Our question is which of 11 crystals that contain magnesium has a band gap of 3.15 eV, allowing a tolerance of 0.10 eV. We calculate the band gap with PBE in FLEUR, one candidate after another. For each candidate the mean atomic mass is known in advance, as the following table shows.

| candidate | mean atomic mass (u) |
|---|---|
| MgMn6Sn6 (P6/mmm) | 82.0 |
| Cs2Mg2BiSb (P4mm) | 107.5 |
| Mg3ZnO4 (P2_1/m) | 25.3 |
| MgSnO3 (R32) | 38.2 |
| Mg2Bi (P-6m2) | 85.9 |
| SrMgCl4 (P4/mmm) | 42.3 |
| MgZnTe2 (P4/mmm) | 86.2 |
| MgS2 (R-3m) | 29.5 |
| MgTe (NiAs type) | 76.0 |
| MgCdPCl (Pmm2) | 50.8 |
| Mg2SiO4 (spinel) | 20.1 |

For crystals that contain magnesium, earlier results suggest that a higher mean atomic mass usually goes together with a smaller band gap. This gives us a useful hint about which candidate to try next. Our first choice is MgMn6Sn6. Its band gap turns out to be 0.00 eV. Since the result is too low, the next candidate should have a lower mean atomic mass. Mg2SiO4, at 20.1 u, gives 4.80 eV. Estimate by straight line: mean atomic mass ≈ 41.4 u. Next SrMgCl4 (42.3 u): 3.14 eV. Since this result falls within the tolerance, we have found the crystal that matches 3.15 eV, after three runs.